Here the question is which of 14 crystals that contain lead reaches a Young's modulus of 74 GPa within 6 GPa, answered by calculating one candidate at a time with MACE-MPA-0 in MACE.

For reference, the table below lists the mean nearest-neighbour distance of all candidates, taken from earlier calculations.

| candidate | structure | mean nearest-neighbour distance (Å) |
|---|---|---|
| ZnSnPb2Te4 | P2/m | 3.09 |
| GePb4C3 | Amm2 | 2.36 |
| HfNbPb2O6 | Fm-3m | 2.23 |
| ScNbPb2O6 | Amm2 | 2.06 |
| Sn3Pb2C5 | C2 | 2.21 |
| SrZr2PbO6 | Cm | 2.14 |
| InAgPb2 | P-6m2 | 2.98 |
| Pb4TeSe2S | I4/mmm | 3.07 |
| RbLaPb2O6 | P4/mmm | 2.31 |
| SrGe2PbO6 | R-3m | 2.10 |
| KBaNbPbO6 | F-43m | 2.23 |
| BeCdSnPbAs4 | I-4 | 2.44 |
| Si2Ge3SnPbC | Pmm2 | 2.24 |
| NaLi2Pb | Heusler | 3.06 |

Earlier results for crystals that contain lead show that those with a larger mean nearest-neighbour distance mostly have a lower Young's modulus. This trend guided the choice of candidates.

The search opens with RbLaPb2O6, whose Young's modulus comes out at 141 GPa. As the value is above the target, InAgPb2 is chosen next for its larger mean nearest-neighbour distance of 2.98 Å, and it gives 16 GPa. Below target. Next is BeCdSnPbAs4, chosen for its smaller mean nearest-neighbour distance (2.44 Å), with the result 53 GPa. Since the value is below the target, the next choice is GePb4C3, whose mean nearest-neighbour distance is smaller at 2.36 Å. The result is 72 GPa. Because this result lies within the tolerance, this crystal is the one sought, identified after four runs.